### A search through crystals of the WC type for a wanted value of maximum zone-centre phonon frequency without LO shift

Which of 10 crystals of the WC type has a maximum zone-centre phonon frequency without LO shift of 590 cm⁻¹, within 10 cm⁻¹? The maximum zone-centre phonon frequency without LO shift is calculated with PBE in SIESTA 5.4.2, one candidate at a time.

Before the search, we gather the mean nearest-neighbour distance of each candidate from earlier calculations into a table.

| candidate | mean nearest-neighbour distance (Å) |
|---|---|
| NbC | 2.2785 |
| TaCu | 2.7913 |
| IrRu | 2.6949 |
| TaN | 2.2397 |
| WC | 2.2114 |
| ZrHf | 3.1673 |
| MoN | 2.1902 |
| VN | 2.0694 |
| WP | 2.4744 |
| NbN | 2.2385 |

Among crystals of the WC type, a larger mean nearest-neighbour distance mostly goes with a lower maximum zone-centre phonon frequency without LO shift, according to earlier results. This helps us choose the next candidate.

A calculation for TaCu comes first and yields 214 cm⁻¹. Too low. We therefore choose VN, whose mean nearest-neighbour distance is smaller (2.0694 Å), and find 584 cm⁻¹. Since this crystal meets the target, the search is finished after two runs.